### The change in volume per atom of point defects in crystals that contain arsenic: a screening for a specified value

Among 11 point defects in crystals that contain arsenic, a crystal with a change in volume per atom of 0.90 %, within 0.05 %, is sought. Candidates are calculated one after another with GFN1-xTB, using tblite 0.8.0. The distance to the site's neighbours of each candidate is known from earlier calculations and is listed below.

```
candidate   crystal structure                      defect  mean distance to neighbours (Å)
In4AsP3                 P-43m  Se-doped, cell of 32 atoms                            2.685
Ga3As2P                  P3m1   N-doped, cell of 24 atoms                            2.211
Al5As2P3                  R3m  Ga-doped, cell of 30 atoms                            2.476
AlGa2As3               Cmc2_1   S-doped, cell of 24 atoms                            2.411
Al4AsP3                  Amm2  Sn-doped, cell of 32 atoms                            2.658
BAs               zinc blende   P-doped, cell of 54 atoms                            2.008
Al2In5AsP6               Imm2  Hg-doped, cell of 28 atoms                            2.642
GaIn2As3                 P3m1                    16.7% Ge                            2.526
Ga2InAs3                 Imm2  Si-doped, cell of 30 atoms                            2.493
GaInAsP                  P3m1  Hg-doped, cell of 32 atoms                            2.584
Al3As2P                 I-4m2  Zn-doped, cell of 30 atoms                            2.555
```

Among point defects in crystals that contain arsenic, earlier results indicate that a larger distance to the site's neighbours mostly goes with a larger change in volume per atom. The search uses this as a guide. The first candidate is P-doped BAs, with a calculated change in volume per atom of -0.23 %. The result lies below the target. Moving to a larger distance to the site's neighbours, the next candidate is S-doped AlGa2As3 (2.411 Å), which gives 0.93 %. This lies within the tolerance, and the crystal is accordingly the one being looked for.